At which strain along [001] under uniaxial stress does the transverse strain of TaP (I4_1md) reach -0.50 %, within 0.05 %? Calculations with SCAN+rVV10 in VASP answer this. Calculations can be run only at the settings -2, -1, +1 and +2 %, so the answer has to be taken from among these values.

The result of the first run, at -2 %, is 0.51 %.
Here the value is too high, and a crystal that is stretched in one direction usually shrinks across it. This points to +1 % as the next setting, which yields -0.28 %.
The last two results, joined by a straight line, reach the target at about +1.8 %. A run at +2 %, the nearest setting, gives -0.52 %.
The result lies within the tolerance, and the search stops here.